# Finding a crystal with a given longitudinal speed of sound among crystals with the half-Heusler structure that contain silicon

The aim of this search is to find which of 12 crystals with the half-Heusler structure that contain silicon has a longitudinal speed of sound of 6.13 km/s, within 0.08 km/s. The longitudinal speed of sound is calculated with PET-OMat-S in UPET 0.3.1 for one candidate at a time.

Each candidate's mean atomic mass is known from the outset and is listed below.

```json
[
  {"candidate": "TaIrSi", "mean atomic mass (u)": 133.75},
  {"candidate": "VIrSi", "mean atomic mass (u)": 90.42},
  {"candidate": "PdPtSi", "mean atomic mass (u)": 109.86},
  {"candidate": "NbNiSi", "mean atomic mass (u)": 59.89},
  {"candidate": "MnAuSi", "mean atomic mass (u)": 93.33},
  {"candidate": "PtIrSi", "mean atomic mass (u)": 138.46},
  {"candidate": "CoRuSi", "mean atomic mass (u)": 62.70},
  {"candidate": "RuWSi", "mean atomic mass (u)": 104.33},
  {"candidate": "TiNiSi", "mean atomic mass (u)": 44.88},
  {"candidate": "CoSiGe", "mean atomic mass (u)": 53.22},
  {"candidate": "CoPdSi", "mean atomic mass (u)": 64.48},
  {"candidate": "LiGaSi", "mean atomic mass (u)": 34.92}
]
```

The choice was guided by a trend seen in earlier results for crystals with the half-Heusler structure that contain silicon, namely that a higher mean atomic mass mostly comes with a lower longitudinal speed of sound.

The first calculation is made for MnAuSi and gives 3.90 km/s.

Since the result lies below the target, the next candidate should have a lower mean atomic mass. This is LiGaSi, with 34.92 u, and its calculation gives 6.07 km/s.

With this result the search is complete: this crystal is the one that was looked for, and it took two runs to find it.